At which biaxial strain in the (001) plane does the band gap of SiO2 (rutile) reach 4.94 eV, within 0.03 eV? LDA calculations in ABINIT answer this. Before these calculations, all structures had been relaxed with PBE. Calculations are available only at -2.4, -1.2, 0, +1.2 and +2.4 %.

Starting at 0 %, the value is 5.05 eV. Above the target, and with one run the way to go is unclear. The run at +1.2 % gives 4.88 eV. Between 0 % and +1.2 % the result crosses 4.94 eV, yet neither setting falls within tolerance. The nearer of the two is +1.2 %, giving 4.88 eV. Interpolating linearly between them gives about +0.8 % for the target.